This page follows a search among 10 crystals that contain selenium for a band gap of 0.31 eV, within 0.01 eV. Each candidate gets its own LDA (VWN) calculation in FLEUR MaX-R8.1. All structures come from a prior relaxation with HSE06+D3. Below, each candidate comes with its known mean atomic mass.

```json
[
  {"candidate": "MoSe2 (R3m)", "mean atomic mass (u)": 84.63},
  {"candidate": "InSe (P6_3/mmc)", "mean atomic mass (u)": 96.90},
  {"candidate": "Zr2SeS3 (P-3m1)", "mean atomic mass (u)": 59.60},
  {"candidate": "SiSe2 (CdI2 type)", "mean atomic mass (u)": 62.01},
  {"candidate": "In2Se3 (P-3m1)", "mean atomic mass (u)": 93.31},
  {"candidate": "InSe (R3m)", "mean atomic mass (u)": 96.90},
  {"candidate": "Zr2Se3S (P-3m1)", "mean atomic mass (u)": 75.24},
  {"candidate": "ZrSeS (P2/m)", "mean atomic mass (u)": 67.42},
  {"candidate": "HfSe2 (R-3m)", "mean atomic mass (u)": 112.14},
  {"candidate": "ZrSe2 (CdI2 type)", "mean atomic mass (u)": 83.06}
]
```

For crystals that contain selenium, earlier results link a higher mean atomic mass to a smaller band gap in most cases, and we pick candidates accordingly.

We start with ZrSeS, which gives 0.33 eV. We need a lower result, so we take Zr2Se3S, with a higher mean atomic mass of 75.24 u. The calculation gives 0.31 eV. This is the crystal we look for, and no further candidates are needed.